It was to be found at which strain along [001] under uniaxial stress the transverse strain of InAs (zinc blende) comes to 0.78 %, within 0.07 %. For this, calculations were run with PBE+D3 in Quantum ESPRESSO 7.5. The settings at which runs are possible are limited to -2, -1, +1 and +2 %.

A value of -0.37 % was obtained from the first run, at +1 %.

It is known that a crystal that is stretched in one direction usually shrinks across it. With the current value too low, the search was therefore moved to -2 %, where 0.75 % was found. The target is met at -2 %, where 0.75 % was obtained. Two runs were needed in all.